Search over biaxial strain in the (0001) plane for ZrHfSe2S2 (P3m1). Target volume per atom: 21.778 Å³ within 0.060 Å³. Each run is an LDA calculation in SIESTA 5.4.2. Calculations can be done for -1.2, 0, +1.2 and +2.4 % and for no other settings.

The search starts at 0 %, which gives 22.169 Å³. The value so far is too high. It is known that stretching a crystal usually gives it more volume. So the next setting is -1.2 %. It gives 21.746 Å³. This is within the tolerance. The search ends here. Exactly 21.778 Å³ corresponds to about -1.11 %, interpolated between runs.